Among 15 crystals of space group C2/m, we look for one with a formation energy of -2.62 eV/atom, within 0.10 eV/atom. The formation energy is calculated with r2SCAN in VASP 6.6.1 for one candidate after another.

Earlier calculations have already provided the volume per atom for all candidates. They are collected in the following table.

```
candidate,volume per atom (Å³)
ZrTi2MoGe4,17.8
LuYSi2O7,12.8
SnPb5S6,26.3
Ba2PbBiO6,16.2
TiRuBi2O6,12.7
Mg2ZnO3,9.4
SiGe2,21.8
Hf2W3Si10,14.4
NaPSe2,26.5
WMo3,15.8
MgZnGeO4,11.1
Hf5TiN6,11.2
Mg2ZnCdSe4,20.7
Y2Sc3InN6,12.7
CdSn5Se6,26.7
```

To choose the next candidate, we use a trend seen in earlier results for crystals of space group C2/m: where the volume per atom is larger, the formation energy is mostly higher as well. Starting with CdSn5Se6, we obtain -0.44 eV/atom. Too high, then, and so the next candidate should have a smaller volume per atom. We take Hf2W3Si10 (14.4 Å³) and find -0.26 eV/atom. For Hf2W3Si10, the result went the wrong way despite the rule of thumb. Clearly the volume per atom does not decide everything, and the search goes on. Since we are above the target, we choose a crystal with a smaller volume per atom. Mg2ZnO3, at 9.4 Å³, gives -2.55 eV/atom. This is the crystal we were looking for, and the search ends here after three runs.